Target: a minimum direct gap of 1.487 eV ± 0.020 eV for GaIn5Te4Se2 (single layer). Setting varied: biaxial strain in its plane. Method: PBEsol in VASP 6.6.1. Runs are available only at 0, +1, +2 and +3 %.

The first run, at +2 %, gives 1.322 eV. Since the result lies below the target and the direction of change is not yet known, a second run follows at +3 %: 1.161 eV. A linear estimate from the last two runs puts the target near +1.0 %. The closest setting available is +1 %, and it yields 1.494 eV. This is within the tolerance, and the search ends.